Using r2SCAN in VASP 6.6.1, we calculate the band gap of 12 films that contain gallium one at a time until one comes to 1.58 eV, within 0.06 eV.

The following table collects the mean nearest-neighbour distance of the candidates, as found in earlier calculations.

```
candidate            crystal structure    film  mean nearest-neighbour distance (Å)
MgScGa(110)               half-Heusler   9.0 Å                                2.747
AlGa3As3P(010)                      Cm   6.0 Å                                2.394
GaP(110)                   zinc blende   9.6 Å                                2.337
Ga2InSbAs2(11-20)                 P3m1   4.3 Å                                2.479
Ga2AsN(100)                     Pmn2_1   7.1 Å                                2.037
Ga2InSb3(100)                    I-4m2   8.8 Å                                2.684
Ga5P4N(100)                       Imm2   3.7 Å                                2.113
Al2GaSb2As(010)                   Imm2  12.7 Å                                2.531
GaIn3Sb2As2(010)                    Cm   6.6 Å                                2.601
GaSb(100)                        I-4m2   5.5 Å                                2.899
AlGa2B3N6(010)                      Cm   4.3 Å                                1.579
Ga2In3Sb2As3(11-20)                R3m   8.6 Å                                2.580
```

Earlier results for films that contain gallium show that those with a larger mean nearest-neighbour distance mostly have a smaller band gap. This guides the choice of the next candidate. Our first choice is GaIn3Sb2As2(010). Its band gap is 0.54 eV. To bring the value up, we pick Ga2AsN(100), whose mean nearest-neighbour distance of 2.037 Å is smaller. This yields 1.57 eV. The search is therefore over: this crystal meets the requirement.